Calculations with r2SCAN+rVV10, performed in the unnamed code, are used to locate the strain along [0001] under uniaxial stress at which Al4Pt3Ir (R3) has a density of 12.822 g/cm³, within 0.008 g/cm³. Calculations are available only at the following settings: -2, -1, 0, +1 and +2 %.

The first run, at 0 %, gives 12.861 g/cm³.

It is well established that stretching a crystal usually lowers its density. As the current result was too high, the setting +2 % was the sensible next choice, and it returned 12.778 g/cm³.

Drawing a straight line through the last two points places the target near +0.9 %. The run is made at +1 %, the nearest possible setting, and returns 12.820 g/cm³.

That is close enough to the target of 12.822 g/cm³, so the search stops after three runs.